**Picking a crystal from crystals that contain boron by its Young's modulus**

Using SevenNet-l3i5 in SevenNet, we calculate the Young's modulus of 12 crystals that contain boron one by one until a value of 146.34 GPa, within 8.00 GPa, turns up. The candidates and their volume per atom, as found in earlier calculations, are these:

```
candidate,structure,volume per atom (Å³)
Fe5B2,C2/c,9.615
B5SbAs4,R3m,14.706
AlBBiAs,P3m1,22.711
LaIn3B4O12,R32,11.940
NiB,CsCl type,7.641
Co5B2,C2/c,9.220
NbMoB4,P6/mmm,9.099
CeIr3B,Pm-3m,15.717
InB2N3,Cmc2_1,8.428
LaGa3B4O12,R32,10.245
FeCo3B2,Fmm2,8.752
MnCrB8,P2/m,7.343
```

Earlier results for crystals that contain boron point to a trend. A larger volume per atom mostly comes with a lower Young's modulus, so we pick candidates accordingly.

We start with Co5B2. Its Young's modulus comes out as 217.70 GPa. That result is too high, so a crystal with a larger volume per atom comes next: LaIn3B4O12, whose volume per atom is 11.940 Å³. It gives 85.43 GPa. Drawing a straight line through the two latest results gives a volume per atom of about 10.687 Å³. We take LaGa3B4O12, at 10.245 Å³ the closest of those left, and get 144.48 GPa. This crystal meets the target, and the search ends after three runs.